We want to know the pressure for which the volume per atom of CdHgTeS (P4/mmm) comes to 23.6 Å³ within 0.1 Å³. Calculations with PBE, carried out in the unnamed code, will tell us. Keep in mind that runs are available only at 0, 1.5, 3 and 4.5 GPa, so the answer has to be one of these values.

The first calculation, at 0 GPa, yields 25.3 Å³. Since the value is too high and pressure lowers the volume per atom, there is no need to test settings on the other side. The next run, at 3 GPa, produces 24.1 Å³. If we draw a straight line through the two most recent results, it meets the target near 4.3 GPa. We therefore run at 4.5 GPa, the closest setting we can use, and get 23.6 Å³. This meets the target of 23.6 Å³ within the tolerance, and the search is complete.